## Finding the share of In replaced by Ga that gives In (I4/mmm) a chosen lattice parameter a

This section looks for the share of In replaced by Ga that gives In (I4/mmm) a lattice parameter a of 3.049 Å, allowing a tolerance of 0.010 Å. The calculations were carried out with r2SCAN+D3(BJ) in the unnamed code. It should be said that runs could only be carried out at 0, 37.5, 50, 87.5 and 100 %, and no intermediate settings were considered.

I started at 87.5 %, which gives 2.868 Å. Since this is too low and a single run gives no direction, a second run followed at 50 %, giving 3.017 Å.

The last two runs, joined by a straight line, point to about 42 %. At 37.5 %, the closest setting to that, the value is 3.070 Å. Although 3.049 Å falls between the results for the adjacent settings 37.5 % and 50 %, neither result is within the tolerance, so no suitable setting was found. The best available is 37.5 %, which gives 3.070 Å. A linear estimate between the two places the target at about 42 %.

All the calculations mentioned so far are collected in the table below, in chronological order.

```
share replaced (%)  a (Å)
87.5                2.868
50                  3.017
37.5                3.070
```